We require the share of N replaced by C that brings the lattice parameter c of BN (wurtzite) to 4.2507 Å (tolerance 0.0020 Å). Runs were made with UPET at the PET-OMat-S level. The settings that can be calculated are 0, 4.17, 6.25 and 12.5 %. Values in between cannot be run.

The first run, at 0 %, gives 4.2210 Å. The initial run was made at a limit of the range, and its value is below the target. With only one side left to explore, the next run is 6.25 %. The result is 4.2303 Å.

Moving the right way, but not far enough: the search continued to 12.5 %, giving 4.2515 Å. That is within tolerance. The required setting is 12.5 %, giving 4.2515 Å against a target of 4.2507 Å, found in three runs.